Which of 13 crystals that contain niobium has a band gap of 3.82 eV, within 0.10 eV? The band gap is calculated with PBEsol in SIESTA, one candidate at a time. Geometries come from an earlier relaxation with HSE06.

The candidates and their known mean atomic mass:

| candidate | mean atomic mass (u) |
|---|---|
| NbCoSi (half-Heusler) | 60.0 |
| YNbO4 (I4_1/a) | 41.0 |
| KNbO3 (R3m) | 36.0 |
| NbTlO4 (P2/c) | 60.2 |
| KNbO3 (P4mm) | 36.0 |
| ScNbO4 (I4_1/a) | 33.6 |
| NbCoGe (half-Heusler) | 74.8 |
| NbBiO4 (I4_1/a) | 61.0 |
| LaNbO4 (I4_1/a) | 49.3 |
| Nb4Co4SiGe3 (P-43m) | 71.1 |
| Li3NbO4 (I-43m) | 22.2 |
| Nb4Co4Si3Ge (P-43m) | 63.7 |
| BaSrScNbO6 (R3) | 45.9 |

In earlier results for crystals that contain niobium, mean atomic masses and band gaps mostly move in opposite directions: a higher mean atomic mass, a smaller band gap. The selection follows this trend.

Starting with NbCoGe, the band gap comes out at 1.10 eV. The value falls short of the target, so the next candidate has a lower mean atomic mass. YNbO4, at 41.0 u, gives 3.87 eV. The crystal fits the target 3.82 eV. The search is finished.